## Identifying a crystal with a given substitution energy among selenium-doped crystals

To determine which of 15 selenium-doped crystals has a substitution energy of -0.547 eV (tolerance 0.070 eV), successive PET-MAD-S 1.6 calculations were performed in UPET 0.3.1, one candidate at a time.

For reference, the previously calculated distance to the site's neighbours of each candidate is given in the table.

```
candidate	crystal structure	defect	mean distance to neighbours (Å)
Cu4BrCl3	P3m1	Se-doped, cell of 32 atoms	2.294
HgTe	zinc blende	Se-doped, cell of 32 atoms	2.719
AlGa4Sb5	R3m	Se-doped, cell of 30 atoms	2.641
CaCuSb	P6_3/mmc	Se-doped, cell of 24 atoms	2.504
Al3SbAs2	Imm2	Se-doped, cell of 30 atoms	2.589
B5As2P3	Imm2	Se-doped, cell of 30 atoms	2.108
NiSbS	P2_13	Se-doped, cell of 24 atoms	2.498
In4SbAs2P	P3m1	Se-doped, cell of 32 atoms	2.791
KTiPBr2	P-6m2	Se-doped, cell of 35 atoms	2.540
Zr6FeTe2	P-62m	Se-doped, cell of 27 atoms	2.928
HfSiTe	–	Se-doped, sheet, cell of 24 atoms	2.764
Al2Ga3As5	R3m	Se-doped, cell of 40 atoms	2.575
InSb	zinc blende	Se-doped, cell of 32 atoms	2.804
ZnCd2Hg3Te3S3	Cm	Se-doped, cell of 36 atoms	2.445
AlP	zinc blende	Se-doped, cell of 54 atoms	2.514
```

Among selenium-doped crystals, earlier results show that a larger distance to the site's neighbours generally goes with a lower substitution energy. This trend guided the choice of candidates.

The search started with Se-doped Al2Ga3As5, yielding -0.237 eV.

The result lies above the target. The next candidate, Se-doped HgTe, has a larger distance to the site's neighbours (2.719 Å) and gave -0.038 eV.

Se-doped HgTe did not follow the expected trend and moved the result away from the target. Since the distance to the site's neighbours evidently does not account for everything, further candidates were calculated. Since the value was too high, Se-doped Zr6FeTe2 was calculated next, its distance to the site's neighbours of 2.928 Å being larger. The result was -0.580 eV.

The target is met by Se-doped Zr6FeTe2, with a value of -0.580 eV, after three runs.